At which strain along [0001] under uniaxial stress does the elastic constant C33 of MgGeN2 (R-3m) come to 425.2 GPa, within 1.0 GPa? The search answers this with PBEsol calculations in Quantum ESPRESSO 7.5. Calculations are available only at -0.8, 0, +0.8 and +1.6 %.

At 0 %, the first run gives 433.3 GPa. The target is lower than this. To learn which way to go, a second run is made at +0.8 %. It yields 425.8 GPa. The result matches the target of 425.2 GPa within the tolerance. No further run is needed.